Screening crystals of space group I4/mcm for a target density

The search covered 12 crystals of space group I4/mcm, and the aim was a density of 10.932 g/cm³, within 0.200 g/cm³. The density was obtained for each candidate in turn with PBEsol in CP2K.

Before the search, the mean atomic mass of every candidate was available. These values are listed in the table that follows.

```
candidate	mean atomic mass (u)
GaInO3	46.51
GaInS3	56.14
BaZrO3	55.31
RuSn2	112.83
WSb2	142.45
Al2Cu	39.17
AlBiO3	56.79
KBrF4	32.50
GaInSe3	84.29
Al5Pt	55.00
AlInO3	37.96
KIF4	40.33
```

The selection was guided by earlier results for crystals of space group I4/mcm, in which the density was mostly higher where the mean atomic mass was higher.

For Al2Cu, the first candidate, the density was 4.421 g/cm³.

Since the result was too low, the search moved to WSb2, a crystal with a higher mean atomic mass of 142.45 u. Its value was 11.072 g/cm³.

With this, the crystal in question had been found, and the search concluded.